The question here is at which shear strain between [100] and [001] the mean nearest-neighbour distance of GeO2 (rutile) reaches 1.902 Å, within 0.002 Å, and we answer it with PBE calculations in VASP 6.6.1. The settings open to us are 0, +2.25, +4.5 and +6.75 %, and no runs are possible in between.

Starting from +6.75 %, the result is 1.866 Å. Since the extreme setting we began with gave a value that was too low, the search could only proceed in one direction. Running +4.5 % next gave 1.878 Å.

The linear estimate from the last two runs is about 0.0 %. The closest setting we can use is 0 %, which yields 1.901 Å. This meets the tolerance, and the search is finished.

Below, each run mentioned in the text appears once, in the same order as it was made.

```
strain (%)  mean nearest-neighbour distance (Å)
6.75                                      1.866
4.5                                       1.878
0                                         1.901
```